Which of 8 crystals of space group C2 that contain nitrogen has a band gap of 1.06 eV, within 0.10 eV? Candidates were calculated one after another with PBE in CP2K. The crystal structures used here had previously been relaxed with r2SCAN.

The table below lists the known mean atomic mass of each candidate.

```
candidate    mean atomic mass (u)
Zr3Si3N8                    33.57
Mg3Zn3Ga4N8                 36.67
Si3Ge3N8                    29.59
HfTi4RuC2N4                 45.92
ZrHfN2                      74.43
Mg3Zn3Al4N8                 27.17
Mg2SiSnN4                   31.43
Mg3Zn3In4N8                 46.69
```

For crystals of space group C2 that contain nitrogen, earlier results indicate that the band gap is mostly smaller where the mean atomic mass is higher. This served as a guide in the search.

For Mg2SiSnN4, the first candidate, the calculated band gap is 2.38 eV. Next, Mg3Zn3In4N8 was chosen for its higher mean atomic mass of 46.69 u, since the previous value was too high. It yields 0.00 eV. Following the linear estimate of about 39.89 u for the mean atomic mass, the next candidate was Mg3Zn3Ga4N8 (36.67 u), which yields 1.06 eV. Accordingly, this is the crystal being sought, found after three runs.